An electron affinity of 5.2 eV, within 0.1 eV, was sought among 14 films that contain oxygen by calculating one candidate at a time with PBE in VASP 6.6.1. The candidates are listed below together with their band gap, as determined in earlier calculations.

```
candidate         crystal structure                   film  band gap (eV)
ScGaO3(100)                    Pnma                  8.1 Å          2.438
Li2O(110)              antifluorite                 14.7 Å          3.449
TiO2(100)                  P4_2/mnm                 13.9 Å          2.182
ZrHfO4(010)                    Cmmm                  6.9 Å          3.661
LiGaO2(110)                  P4/mmm                  6.4 Å          0.420
MgSnO3(11-20)                   R-3                  8.0 Å          1.299
ScInCu2O4(11-20)              P-3m1                  6.6 Å          0.565
AlAuO2(11-20)              P6_3/mmc                  7.3 Å          0.696
MgO(0001)                  P6_3/mmc                 12.7 Å          3.322
BiSbO4(010)                    Cmmm                 11.2 Å          0.830
NaLaSeO(11-20)                  R3m                  8.0 Å          2.350
NaLuO2(001)                I4_1/amd                  5.0 Å          2.798
MgZn2CdO4(110)                 Amm2                  7.7 Å          0.636
Ge6P2N4O3(110)                    –  9 Å, P at the surface          0.534
```

The selection was guided by earlier results for films that contain oxygen, in which a larger band gap is mostly accompanied by a smaller electron affinity.

The calculation for MgO(0001), taken first, gave 2.2 eV. As the value fell short of the target, AlAuO2(11-20), whose band gap is smaller at 0.696 eV, was calculated next and gave 4.1 eV. This result is too low, so a candidate with a smaller band gap was taken next: LiGaO2(110), with a band gap of 0.420 eV. It gave 5.2 eV. The result matches the target of 5.2 eV, and the search among the crystals was ended.